# Tuning the band gap of Al4As3PO16 (I-4) by strain along [001] under uniaxial stress

The task is to find the strain along [001] under uniaxial stress at which Al4As3PO16 (I-4) has a band gap of 4.44 eV, to within 0.01 eV. The calculations use PBE+D3 in GPAW. These calculations start from structures relaxed with PBE. The calculations can be set up for the following settings and no others: -3, -1.5, 0, +1.5 and +3 %.

We start at 0 % and obtain 4.47 eV.

This is too high, and one run does not show which way to go. A second run at +1.5 % gives 4.44 eV. The result lies within the tolerance, and the target of 4.44 eV is met after two runs.